The study searches 12 crystals of space group I-4 for one with an effective electron mass of 0.214 mₑ, within 0.010 mₑ. We compute the effective electron mass for one candidate after another, using PBE in GPAW. The table below lists the minimum direct gap of every candidate from earlier calculations.

| candidate | minimum direct gap (eV) |
|---|---|
| Al2CuAgS4 | 1.54 |
| BaSrHfSnO6 | 3.81 |
| Li2HgI4 | 2.10 |
| AlGaCu2Se4 | 0.38 |
| Si4GePbN8 | 1.90 |
| Ga2CdTe4 | 1.06 |
| ZrGeSn2O8 | 1.98 |
| Ga2CdS4 | 2.06 |
| LiIn2CuS4 | 0.71 |
| InCuGeS4 | 1.09 |
| Ga2CdSe4 | 1.35 |
| YMg4NbO8 | 3.19 |

Among crystals of space group I-4, a larger minimum direct gap mostly goes with a larger effective electron mass, according to earlier results. The search uses this to pick the next candidate. Our first calculation, on Ga2CdTe4, returns 0.113 mₑ. The value falls short, so we move to Al2CuAgS4, with a larger minimum direct gap of 1.54 eV. It returns 0.208 mₑ. It is the crystal the search is after, so no further candidate is checked.